This search seeks the biaxial strain in the plane normal to [001] for which TiSi2 (Fddd) has a volume per atom of 12.90 Å³, with a tolerance of 0.05 Å³. Each run is an r2SCAN calculation performed in the unnamed code. Within this study, a crystal can be evaluated at -4.81, -4.33, -2.91, -0.52, -0.48, 0, +1.93, +2.23, +3.56 and +4.91 % only.

At 0 %, the initial calculation yields 13.96 Å³.

So far the value is too high. It is known that stretching a crystal usually gives it more volume. The search therefore moves to -0.52 %, and the result is 13.84 Å³.

The last two results, joined by a straight line, point to about -4.593 %. Calculation at the nearest available setting, -4.81 %, returns 12.81 Å³.

According to a linear estimate based on the last two runs, the target should be met at about -4.435 %. At -4.33 %, the nearest setting that can be used, the result is 12.93 Å³.

With this result inside the tolerance, the search is complete after four runs.